**Finding the pressure that gives LaHO (Fddd) a chosen band gap**

The aim here is to find the pressure at which LaHO (Fddd) has a band gap of 2.15 eV, within 0.01 eV. The band gap was calculated with PBE in the unnamed plane-wave code. Only the settings 0, 3, 6, 9 and 12 GPa are accessible in these calculations.

A first run at 0 GPa gives 2.25 eV. Because the first run was made at an extreme setting and its value came out too high, the search can move in one direction only. With 3 GPa, the result is 2.21 eV. The last step went in the right direction but not far enough, so the next run goes further, to 9 GPa. It gives 2.09 eV. A straight line through the last two runs reaches the target at about 6.0 GPa. The nearest available setting is 6 GPa, which gives 2.15 eV. This is within the tolerance, so the search is complete.